### Finding the share of Hf replaced by In that gives HfN (rock salt) a target lattice parameter a

At which share of Hf replaced by In does the lattice parameter a of HfN (rock salt) reach 4.57 Å, within 0.01 Å? We answer this with r2SCAN+SOC calculations in the unnamed plane-wave code. Runs are possible only at 0, 25, 50 and 75 %.

The search begins at 50 %, which gives 4.63 Å.
The value is too high, and the direction is not yet known. A run at 75 % gives 4.67 Å.
The step increased the distance to the target. A run at 25 %, in the other direction, gives 4.58 Å.
This lies within the tolerance. The search stops here, after three runs.

The full list of runs is given below, in run order.

<table>
<tr><th>share replaced (%)</th><th>a (Å)</th></tr>
<tr><td>50</td><td>4.63</td></tr>
<tr><td>75</td><td>4.67</td></tr>
<tr><td>25</td><td>4.58</td></tr>
</table>